**A target formation energy among crystals of space group P3m1 that contain sulfur**

Among 10 crystals of space group P3m1 that contain sulfur, the aim is to find one with a formation energy of −0.393 eV/atom, within 0.010 eV/atom, by calculating the formation energy with PBE in CP2K for one candidate after another. The volume per atom of each candidate is known from earlier calculations and is listed below.

| candidate | volume per atom (Å³) |
|---|---|
| ZnCdHgS3 | 24.530 |
| ZnHgS2 | 23.515 |
| Cd8TeSe3S4 | 29.077 |
| ZnHgTeS | 28.463 |
| ZnPb2S3 | 29.813 |
| Zn3Cd2HgS6 | 23.366 |
| ZnCd2HgS4 | 24.847 |
| Zn6TeS5 | 21.739 |
| Cd5HgTe3S3 | 31.589 |
| ZnHg2SeS2 | 25.988 |

Earlier results for crystals of space group P3m1 that contain sulfur show that those with a larger volume per atom mostly have a higher formation energy, which guides the choice among these candidates. For ZnHg2SeS2, the first candidate, the result is −0.342 eV/atom. Too high a result calls for a smaller volume per atom, and ZnCdHgS3, with 24.530 Å³, gives −0.532 eV/atom. A straight line through the last two results puts the target at a volume per atom of about 25.597 Å³. Of those left, ZnCd2HgS4 comes nearest (24.847 Å³), and it gives −0.532 eV/atom. Taken together, the results so far and the rule guiding the search place the sought crystal at a volume per atom between 24.847 Å³ and 25.988 Å³. None of the candidates not yet computed falls in that range, so the search closes after three runs without a match. The nearest value came from ZnHg2SeS2, at −0.342 eV/atom.